Target: a minimum direct gap of 8.771 eV, within 0.200 eV, among 12 crystals that contain fluorine. Candidates are calculated one at a time with HSE06@PBE in GPAW 26.7.0. Structures: relaxed with PBEsol prior to these calculations.

Candidates and their known mean atomic mass:

| candidate | structure | mean atomic mass (u) |
|---|---|---|
| CaPbF4 | R-3m | 53.88 |
| RbSO2F | P2_1/m | 33.70 |
| KCaF3 | cubic perovskite | 27.23 |
| BaZnF4 | R-3m | 46.45 |
| Ag2PtF6 | P-3m1 | 58.31 |
| InSbOF5 | C2/m | 43.45 |
| SrMg2F6 | P-3m1 | 27.80 |
| LaSeF | P6_3/mmc | 78.96 |
| ZnCd2F6 | Immm | 44.91 |
| RbKZn2F6 | P4/mmm | 36.93 |
| HfNF | half-Heusler | 70.50 |
| TaO2F | P4_2/mmc | 57.99 |

Among crystals that contain fluorine, a higher mean atomic mass mostly goes with a smaller minimum direct gap, according to earlier results. The search uses this.

The search begins with RbSO2F, which gives 5.734 eV.

That is too low. Next comes a crystal with a lower mean atomic mass: KCaF3, at 27.23 u. It gives 8.641 eV.

This crystal is the one sought. Search complete.